From a set of 14 films with (010) faces, a crystal with an ionisation energy of 4.300 eV, within 0.090 eV, is to be found. For this, PBEsol calculations in GPAW are carried out on one candidate after another.

Values of the mean nearest-neighbour distance from earlier calculations are available for all candidates and are collected below.

| candidate | crystal structure | film | mean nearest-neighbour distance (Å) |
|---|---|---|---|
| In6SbAs5(010) | Cm | 19.6 Å | 2.638 |
| Al3GaS6(010) | Cm | 3.6 Å | 2.222 |
| TaVO5(010) | P2_1/m | 7.4 Å | 1.769 |
| HfTiO4(010) | P2_12_12 | 5.1 Å | 1.863 |
| Ga4As3P(010) | Cm | 6.0 Å | 2.413 |
| Al2GaBi3(010) | Imm2 | 20.2 Å | 2.740 |
| Ca2SnO4(010) | Pbam | 4.8 Å | 2.098 |
| Al2Ga3As5(010) | Cm | 8.1 Å | 2.445 |
| Ga4InSb2As3(010) | Cm | 8.4 Å | 2.509 |
| SiGeO4(010) | Cmmm | 9.2 Å | 1.808 |
| AlBN2(010) | Pmc2_1 | 10.0 Å | 1.657 |
| Bi4PClO4(010) | C2/m | 7.7 Å | 2.272 |
| GaAgTeSe(010) | Cc | 4.3 Å | 2.492 |
| LiC(010) | Immm | 21.7 Å | 1.721 |

Among films with (010) faces, earlier results indicate that a larger mean nearest-neighbour distance mostly goes with a lower ionisation energy. The search uses this as a guide. The first candidate is Al2Ga3As5(010), with a calculated ionisation energy of 5.160 eV. To bring the result down, a candidate with a larger mean nearest-neighbour distance is needed. The next calculation is for Al2GaBi3(010), with a mean nearest-neighbour distance of 2.740 Å, and gives 4.254 eV. The crystal thus meets the target of 4.300 eV, and the search concludes.